For TiMo3N4 (P-6m2), the share of N replaced by C is sought at which the volume per atom comes to 9.947 Å³ (within 0.030 Å³). Calculations with MACE-MPA-0 in MACE were used for this. It should be kept in mind that calculations are possible at 0, 25, 50, 75 and 100 % and at no other settings.

A first calculation was made at 75 %, giving 10.403 Å³. Too high a value is obtained. To find the direction, a further run was made at 50 %, with a result of 10.170 Å³. From a straight line through the two most recent results, the target should be met near 26 %. The run was made at 25 %, the nearest possible setting, giving 10.125 Å³. The direction was correct but the step was too short. At 0 %, further along, 9.931 Å³ is obtained. The target of 9.947 Å³ is thus met within tolerance, and the search stops here.